Searching among crystals that contain ruthenium for a wanted density

Out of 14 crystals that contain ruthenium, we look for a crystal whose density comes to 14.310 g/cm³, allowing 0.400 g/cm³. Its density is computed candidate by candidate with r2SCAN+rVV10 in VASP. For each candidate, the mean atomic mass is known in advance, as shown in the following table.

| candidate | mean atomic mass (u) |
|---|---|
| TaRu (P4/mmm) | 141.0 |
| AlRu2Mo (Heusler) | 81.3 |
| HfRu (CsCl type) | 139.8 |
| PtRu3 (Cu3Au type) | 124.6 |
| TaAlRu2 (Heusler) | 102.5 |
| IrRu (P4/mmm) | 146.6 |
| RuWSi (half-Heusler) | 104.3 |
| RuMo (P4/mmm) | 98.5 |
| Al2Ru3 (P-6m2) | 71.4 |
| RuSe2 (P6_3/mmc) | 86.3 |
| IrRu2 (CdI2 type) | 131.5 |
| NiPtRu2 (P-6m2) | 114.0 |
| Ru4Si3C (R3) | 62.6 |
| IrRu (P-3m1) | 146.6 |

The choice of candidates is guided by what earlier results show for crystals that contain ruthenium, namely that those with a higher mean atomic mass mostly have a higher density.

The first candidate is TaRu, and its density comes out as 14.916 g/cm³. That result is too high, so a crystal with a lower mean atomic mass comes next: HfRu, whose mean atomic mass is 139.8 u. It gives 13.930 g/cm³. This crystal is therefore the one the search was looking for.